## Which pressure gives Ti3VW2N6 (Amm2) the wanted mean nearest-neighbour distance

Runs with LDA in SIESTA 5.4.2 are used to locate the pressure at which the mean nearest-neighbour distance of Ti3VW2N6 (Amm2) equals 2.073 Å, within 0.001 Å. Available settings for the runs: 0, 2, 4 and 6 GPa. No other values can be run.

The first calculation, at 0 GPa, yields 2.084 Å.

The value is too high. Pressure usually brings the atoms closer together, so the search moves to 2 GPa, which gives 2.080 Å.

Straight-line estimate: 5.5 GPa. Next run at the nearest available setting, 6 GPa. Result 2.073 Å.

The target was 2.073 Å, and this result is within tolerance. Done.